## Selecting from point defects in crystals that contain oxygen by change in volume per atom

The task is to find, among 10 point defects in crystals that contain oxygen, the one with a change in volume per atom of 1.60 % within 0.20 %. Calculations with r2SCAN in the unnamed plane-wave code treat the candidates one by one.

The table below lists the distance to the site's neighbours for each candidate, taken from earlier calculations.

```
candidate    crystal structure                      defect  mean distance to neighbours (Å)
Mg2ZnO3                  P-3m1  Cl-doped, cell of 24 atoms                           2.3885
LuAlGa2O6                   R3  Mg-doped, cell of 40 atoms                           2.0595
RuO2                  P4_2/mnm  Na-doped, cell of 24 atoms                           2.1912
GeNi2O4                 spinel   H-doped, cell of 28 atoms                           1.5752
ZrTi2Pb3O9                Pmm2   N-doped, cell of 30 atoms                           2.0915
BaSc2Se4O12                P-1  Fe-doped, cell of 38 atoms                           1.7336
ZnGeO3                    Pnma   S-doped, cell of 40 atoms                           2.2346
BaCu3O4                   Cmmm                    16.7% Li                           1.9829
Zr2HfTiO8                 C222   Y-doped, cell of 36 atoms                           2.2366
GeO2                      Pbcn  Li-doped, cell of 24 atoms                           1.9973
```

The search relies on a trend from earlier results for point defects in crystals that contain oxygen: where the distance to the site's neighbours is larger, the change in volume per atom is mostly larger as well.

N-doped ZrTi2Pb3O9 comes first and gives −0.04 %.

The value is too low, so Y-doped Zr2HfTiO8, with a larger distance to the site's neighbours of 2.2366 Å, comes next and gives 1.72 %.

This matches the target of 1.60 %, and the search ends after two runs.